Setting the band gap of PtSnS4 (P3m1) by variation of biaxial strain in the (0001) plane

At which biaxial strain in the (0001) plane does the band gap of PtSnS4 (P3m1) reach 1.19 eV, within 0.01 eV? This is determined by calculations with G0W0@LDA in ABINIT 10.8.3. The crystal structures had been relaxed beforehand with PBE+D3(BJ). Calculations can be carried out at -0.8, 0, +0.8 and +1.6 % and at no other settings.

The first run is made at 0 %. Result: 1.25 eV.

Result too high. A second setting, +0.8 %, is tested to fix the direction. It gives 1.19 eV. This is within the tolerance, and the search ends.